Among 15 crystals that contain selenium, one is sought whose longitudinal speed of sound equals 4.3 km/s within 0.2 km/s. Each candidate is calculated in turn with PBEsol in VASP. The mean atomic mass of each candidate is already known and is listed in the table below.

```
candidate              mean atomic mass (u)
Ca2SeS (P4/mmm)                       47.80
Pb3Te2Se (P-3m1)                     159.30
Pb5Se3S2 (I4/mmm)                    133.70
TaAg3Te2Se2 (Cmm2)                   114.71
SrAg2Se2 (P-3m1)                      92.26
Fe2Se3S (Pm)                          63.44
Zn4TeSe2S (Pm)                        72.39
BPSe4 (I-4)                           59.61
ZnBe3Cd2Te3Se3 (P31m)                 78.08
KAu3Se2 (P-3m1)                      131.32
Mg3CdSeS3 (P3m1)                      45.06
CdSe (NiAs type)                      95.69
ScTlSe2 (R-3m)                       101.82
Ca4SeO3 (Pm-3m)                       35.91
BaLi4Se2I2 (P4/mmm)                   64.09
```

In earlier results for crystals that contain selenium, those with a higher mean atomic mass mostly had a lower longitudinal speed of sound. The search relies on this trend when choosing candidates.

Starting with CdSe, the search obtains a longitudinal speed of sound of 3.6 km/s.

The result lies below the target, so the search turns to ZnBe3Cd2Te3Se3, whose mean atomic mass of 78.08 u is lower. Its calculated value is 4.1 km/s.

That result is within the tolerance, so this is the crystal that was sought.